The biaxial strain in the (0001) plane required for a set band gap in Tl2SnAs2S6 (P-3)

For Tl2SnAs2S6 (P-3), the band gap depends on the biaxial strain in the (0001) plane. Using HSE06@PBE in GPAW 26.7.0, we search for the biaxial strain in the (0001) plane that gives 1.806 eV, within 0.030 eV. Before the calculations, each structure was relaxed using r2SCAN. Consider only -2.4, -1.2, 0, +1.2 and +2.4 %, since runs at any other setting are not possible here.

The first run, at 0 %, gives 1.677 eV. Too low. To learn which way to move, a second run follows at +1.2 %, giving 1.486 eV. A straight line through the last two runs reaches the target at about -0.8 %. The nearest available setting is -1.2 %, which gives 1.798 eV. This meets the target of 1.806 eV within the tolerance. The search ends after three runs.